# Progress report: strain along [001] under uniaxial stress and the band gap of Zn2SeS (P-4m2)

The aim of this search is the strain along [001] under uniaxial stress that brings the band gap of Zn2SeS (P-4m2) to 1.56 eV within 0.01 eV. All runs use PBEsol+U in Quantum ESPRESSO. I can only run calculations at the following settings: -1.2, 0, +1.2 and +2.4 %.

I started at 0 %, which gives 1.64 eV.

This is too high. One run does not tell me which direction to go, so I made a second run at +2.4 %, which gives 1.56 eV. With that, the target of 1.56 eV is met within the tolerance, after two runs in total.